Here we search for one setting. What pressure brings the elastic constant C12 of Pb (fcc) to 61 GPa? We accept any result within 1 GPa. The runs use Quantum ESPRESSO with PBEsol. The available settings are 0, 1, 2 and 4 GPa. No values in between can be computed here.

We start at 0 GPa. The result is 43 GPa. We started at the extreme setting. The value was too low. So we can only move in one direction, and 1 GPa comes next. It gives 48 GPa. Fit a straight line to the last two points. The target falls at roughly 3.6 GPa. So we run at 4 GPa, the nearest setting. We get 61 GPa. This is within the tolerance, and the search ends. In total we made three runs.